The search seeks, among 12 films that contain zinc, one with an ionisation energy of 6.31 eV to within 0.07 eV, calculating each candidate in turn with SCAN in VASP 6.6.1. Structures had previously been relaxed with PBEsol.

Earlier calculations give the following band gaps for the candidates.

\begin{tabular}{lrrr}
\hline
candidate & crystal structure & film & band gap (eV) \\
\hline
Zn3Hg2SeS4(010) & Imm2 & 4.0 Å & 1.8 \\
Na2Zn2S3(010) & P2\_1/c & 10.6 Å & 2.9 \\
MgZnO2(100) & Pmn2\_1 & 9.8 Å & 2.6 \\
ZnTe(110) & zinc blende & 6.4 Å & 1.7 \\
Zn5Te2S3(110) & – & 10 Å, Te at the surface & 1.5 \\
Mg2ZnO3(10-10) & P-3m1 & 10.4 Å & 0.3 \\
ZnCd2SeS2(010) & Imm2 & 12.2 Å & 1.9 \\
ZnBeO2(110) & I-42d & 9.0 Å & 3.2 \\
Zn2Te3O8(001) & C2/c & 5.8 Å & 3.7 \\
Zn4CdSe5(11-20) & R3m & 4.0 Å & 2.6 \\
CdZnS2(11-20) & – & 8 Å, S at the surface & 2.6 \\
Zn2Cd2TeS3(11-20) & – & 8 Å, Te at the surface & 2.6 \\
\hline
\end{tabular}

Candidates are selected according to a trend among films that contain zinc: earlier results show that a larger band gap mostly goes with a higher ionisation energy. The first calculation, of Zn5Te2S3(110), yields 4.71 eV. To raise the result, ZnBeO2(110), with a larger band gap of 3.2 eV, is calculated next: 6.63 eV. From the last two results, a linear estimate gives a band gap of about 2.9 eV. The closest candidate left is Na2Zn2S3(010) (2.9 eV), which gives 5.21 eV. The results so far and the search rule place the sought crystal at a band gap between 2.9 eV and 3.2 eV, but none of the remaining candidates falls in this range. The closest result, 6.63 eV, was obtained for ZnBeO2(110).